The aim was to identify, among 16 crystals of space group Pmmm, a crystal whose longitudinal speed of sound equals 10.952 km/s to within 0.200 km/s. Calculations at the PBEsol level were run with VASP for one candidate at a time.

Values of mean nearest-neighbour distance from earlier calculations are collected below for all candidates.

| candidate | mean nearest-neighbour distance (Å) |
|---|---|
| SnSiO4 | 1.88 |
| YSc2GaN4 | 2.20 |
| FeNiPt2 | 2.63 |
| Si3SnO8 | 1.81 |
| TiSi3O8 | 1.79 |
| AlNiCu | 2.38 |
| Nb3Al5 | 2.75 |
| LiLaCdP2 | 2.62 |
| TiCu2Mo | 2.58 |
| HfNbB4 | 2.01 |
| LiLaCdAs2 | 2.79 |
| LiLaCdSb2 | 2.99 |
| YScInN3 | 2.30 |
| Fe2NiPt | 2.48 |
| CoNiRu2 | 2.55 |
| Mg3CdTe2Se2 | 2.85 |

For crystals of space group Pmmm, it was found earlier that the longitudinal speed of sound is mostly lower where the mean nearest-neighbour distance is larger. This trend is used in selecting candidates.

The calculations began with LiLaCdSb2, whose longitudinal speed of sound came out as 3.665 km/s. The value falls short of the target. Accordingly, Si3SnO8, whose mean nearest-neighbour distance is smaller at 1.81 Å, was calculated next and yielded 9.554 km/s. A result below the target was obtained, so TiSi3O8 was selected, having a smaller mean nearest-neighbour distance of 1.79 Å. The calculation gave 10.819 km/s. The target of 10.952 km/s is thus met within the tolerance, and the search is concluded after three runs.